Using r2SCAN+D3(BJ) in the unnamed plane-wave code, I searched for the biaxial strain in the (0001) plane that gives In2CS (P3m1) a volume per atom of 20.37 Å³, within 0.05 Å³. I could only run the calculations at -1, 0, +1 and +2 %.

Starting at 0 %, I get 20.67 Å³. So far the result is too high, and stretching a crystal usually gives it more volume. I therefore tried -1 % next and got 20.35 Å³. This is within the tolerance, so I stopped after two runs. Interpolating between the runs, I estimate that exactly 20.37 Å³ lies at about -0.94 %.